This entry tracks the search for the pressure that brings the volume per atom of GaBN2 (P-6m2) to 11.97 Å³, within 0.08 Å³, using HSE06+D3 calculations in VASP. The available runs cover 0, 1, 2, 3 and 4 GPa, and nothing in between or beyond.

A first calculation at 0 GPa comes out at 13.35 Å³.

The value so far is too high. Since pressure lowers the volume per atom, the next setting to try is 2 GPa, which gives 12.27 Å³.

A linear estimate from the last two runs points to about 2.6 GPa. We use 3 GPa, the closest setting available, and get 11.94 Å³.

That counts as a match for the target, and the search ends here after three runs.